Using PW91 in GPAW 26.7.0, I look for the thickness of a film with (110) faces at which InSb (zinc blende) reaches an ionisation energy of 4.669 eV, within 0.010 eV. Structures had been relaxed with PBE prior to these runs. I can run calculations only at the following settings: 4.7, 9.4, 14.1 and 18.8 Å.

I start at 18.8 Å and obtain 4.383 eV. My first run used the setting at one end of the range, and its result came out too low. That leaves only settings on one side, so I ran 14.1 Å next, which gives 4.404 eV.

The value moved the right way but stopped short, so I try 9.4 Å, further along. It gives 4.458 eV. That moved toward the target without reaching it. The next run is further on, at 4.7 Å, and gives 4.675 eV. This meets the target within the tolerance, which ends the search after four runs.